The task is to find the strain along [0001] under uniaxial stress at which AlBiO3 (R3c) has a volume per atom of 11.068 Å³, to within 0.020 Å³. The calculations use PBEsol in Quantum ESPRESSO 7.5. Only the following settings are available for runs: -2.4, -1.2, 0, +1.2 and +2.4 %.

At -1.2 %, the starting point, the result is 10.860 Å³.

Because stretching a crystal usually gives it more volume, a result that is too low points toward 0 %. Running at 0 %, we obtain 10.956 Å³.

A straight line through the last two runs reaches the target at about +1.4 %. The nearest available setting is +1.2 %, which gives 11.058 Å³.

That is within the tolerance, and the search is complete.